Setting the volume per atom of AlCuTe2 (I-42d) by adjusting the biaxial strain in the (001) plane

Using PBEsol in the unnamed plane-wave code, we look for the biaxial strain in the (001) plane that brings the volume per atom of AlCuTe2 (I-42d) to 26.262 Å³, within 0.030 Å³. Any answer must be taken from the settings that can actually be run, which are -2.4, -1.6, -0.8 and 0 %.

Starting at 0 %, the result is 26.829 Å³. The value so far is too high. Since stretching a crystal usually gives it more volume, the next run moves to −0.8 %, which gives 26.650 Å³. A linear estimate from the last two runs gives about −2.53 %. The nearest setting we can use is −2.4 %, and it yields 26.273 Å³. This meets the target of 26.262 Å³ within the tolerance, so no further runs are needed.